**Tuning the density of states near the Fermi level of Co3Ni4Pd8Pt (R3m) by pressure**

This study addressed the pressure required for a density of states near the Fermi level of 1.312 states/eV per atom in Co3Ni4Pd8Pt (R3m), within 0.004 states/eV per atom. The density of states near the Fermi level was calculated with PBEsol using VASP 6.6.1. Only the settings 0, 4, 8 and 16 GPa were available for the calculations.

The search began at 4 GPa, which gave 1.332 states/eV per atom. With the value above the target and only one run available, the direction was unknown. A second run at 8 GPa gave 1.311 states/eV per atom. With this value within the tolerance, the search ended. Interpolating between the runs gave about 7.81 GPa as the setting for exactly 1.312 states/eV per atom.